**Search for a target ionisation energy among films that contain hafnium**

Which of 13 films that contain hafnium has an ionisation energy of 5.85 eV, to within 0.10 eV? The ionisation energy is obtained candidate by candidate from r2SCAN calculations in the unnamed plane-wave code. The band gap of every candidate is known from earlier calculations and is given in the following table.

```
candidate         crystal structure    film  band gap (eV)
HfNF(110)              half-Heusler  16.3 Å           3.60
HfTiO4(001)                    P2/c   7.7 Å           2.74
Sr2HfSiO6(110)                Fm-3m   8.2 Å           1.62
HfNbO4(010)                    Pmmn   7.2 Å           0.19
HfSiO4(110)                I4_1/amd   9.4 Å           5.07
K4HfCS6(010)                   Imm2  17.0 Å           1.94
HfCu2Se3(110)                  C2/m   3.7 Å           1.29
La2MgHfO6(11-20)                R-3  11.4 Å           4.31
HfSe2(001)                   P2_1/c   6.6 Å           1.72
BaHfAs2(11-20)                 R-3m   4.0 Å           1.30
HfTiNi2Sn2(110)              Pmn2_1   3.8 Å           0.22
SrHfO3(100)                    Pnma   5.8 Å           3.70
ZrHfO4(001)                 P-42_1m  19.3 Å           4.07
```

Earlier results for films that contain hafnium show that those with a larger band gap mostly have a higher ionisation energy. This trend guides the choice of candidates. The search begins with HfNbO4(010), whose ionisation energy comes out as 3.20 eV. Since the result is too low, SrHfO3(100) is chosen next for its larger band gap (3.70 eV). Its calculation yields 5.13 eV. Following a straight line through the two most recent results leads to a band gap near 5.01 eV. The next candidate is therefore HfSiO4(110), at 5.07 eV, giving 8.22 eV. Joining the two latest results by a straight line gives a band gap of roughly 4.02 eV for the target. Among those left, ZrHfO4(001) (4.07 eV) is nearest, and its result is 5.80 eV. This crystal is therefore the one sought, and the search ends.